### Picking one of the sulfur-doped crystals that contain chlorine by its maximum gap near the Fermi level

Take 13 sulfur-doped crystals that contain chlorine. We look for a maximum gap near the Fermi level of 0.59 eV, with a tolerance of 0.10 eV. We calculate one crystal after another with PBEsol in Quantum ESPRESSO.

From earlier calculations, we already know the distance to the site's neighbours of each candidate. Here they are.

```
candidate  crystal structure                                                               defect  mean distance to neighbours (Å)
Cs2TiCl6               Fm-3m                                            S-doped, cell of 36 atoms                            2.293
LiCl                    Immm   S-doped, +1.6% biaxial strain in the (110) plane, cell of 32 atoms                            2.578
KCl                rock salt                                            S-doped, cell of 32 atoms                            3.158
RbCl                    Cmmm   S-doped, −1.2% biaxial strain in the (110) plane, cell of 32 atoms                            3.380
RbK2Cl3               I4/mmm                                            S-doped, cell of 30 atoms                            3.215
Na3ClO                 Pm-3m                                            S-doped, cell of 40 atoms                            3.062
Cu4BrCl3                P3m1                                            S-doped, cell of 32 atoms                            2.155
NaCl               rock salt                                            S-doped, cell of 54 atoms                            2.842
CdCl2                      –                                     S-doped, sheet, cell of 36 atoms                            2.549
AgCl                    R-3m   S-doped, +2.4% biaxial strain in the (111) plane, cell of 32 atoms                            2.504
PbClF                 P4/nmm                                            S-doped, cell of 24 atoms                            3.261
NaAgCl2               P4/mmm                                            S-doped, cell of 32 atoms                            2.574
Mg2AsCl                 P3m1  S-doped, −1.2% biaxial strain in the (0001) plane, cell of 36 atoms                            2.408
```

For sulfur-doped crystals that contain chlorine, a larger distance to the site's neighbours mostly goes with a larger maximum gap near the Fermi level. That is what earlier results show. So it guides which candidate we pick.

We start with S-doped CdCl2. The result is 3.03 eV. The result is too high, so the next distance to the site's neighbours should be smaller. S-doped Cu4BrCl3 has 2.155 Å. It gives 0.58 eV. This meets 0.59 eV within the tolerance. So the search has found its crystal.